Ge (diamond): adjusting share of Ge replaced by Si to reach a chosen lattice parameter a

We determine the share of Ge replaced by Si for which the lattice parameter a of Ge (diamond) equals 5.727 Å within 0.020 Å, and we do so by running PBE calculations in VASP 6.6.1. Our runs are limited to the settings 0, 12.5, 50, 87.5 and 100 %.

At 87.5 %, our first run yields 5.503 Å. We are below the target but cannot yet tell which way to go, so we run at 12.5 % as well. This gives 5.738 Å. The result falls within the tolerance, so no further run is needed. Interpolation between the runs places the exact value of 5.727 Å at about 16.0 %.